We searched 10 crystals that contain oxygen for a band gap of 8.499 eV within 0.200 eV, running mBJ in VASP on one candidate at a time. Structural relaxation had been done separately, with PBEsol. The known mean atomic mass of all candidates is given below.

```
candidate,mean atomic mass (u)
AlIn3O6 (Cm),47
Mg2ZnO3 (C2/m),27
Li8HfO6 (R-3),22
SiO2 (P4_12_12),20
Hf2SiSnO8 (I-4m2),53
TiZnCdSnO6 (R3),44
Zr2HfTiO8 (C222),45
MgZn5O6 (P31m),37
MgGeO3 (Cm),29
TaSbO5 (Pmmm),55
```

Earlier results for crystals that contain oxygen showed that those with a higher mean atomic mass mostly had a smaller band gap, and this guided the choice.

The band gap of TaSbO5, the first candidate, was 1.805 eV. To bring the value up, we picked SiO2, with a lower mean atomic mass of 20 u, and obtained 8.497 eV. That matched the target of 8.499 eV, so the search stopped after two runs.